# Finding the pressure that gives Ca2N (R-3m) a chosen c-axis product of resistivity and mean free path

The aim is to find the pressure at which Ca2N (R-3m) has a c-axis product of resistivity and mean free path of 243.247 ×10⁻¹⁶ Ω m², within 8.000 ×10⁻¹⁶ Ω m². The runs were made with PBE in SIESTA 5.4.2. Runs are possible at 0, 1, 2 and 3 GPa, and not at any setting in between.

The search starts at 0 GPa, with a result of 268.460 ×10⁻¹⁶ Ω m². The search began at the edge of the available settings, where the result came out too high. This leaves one direction open, and the run with 1 GPa gives 226.040 ×10⁻¹⁶ Ω m². The search ends without a match. The target, 243.247 ×10⁻¹⁶ Ω m², lies between the results of the neighbouring settings 0 GPa and 1 GPa, and both miss it by more than the tolerance. The nearest is 1 GPa at 226.040 ×10⁻¹⁶ Ω m², and linear interpolation places the target near 0.6 GPa.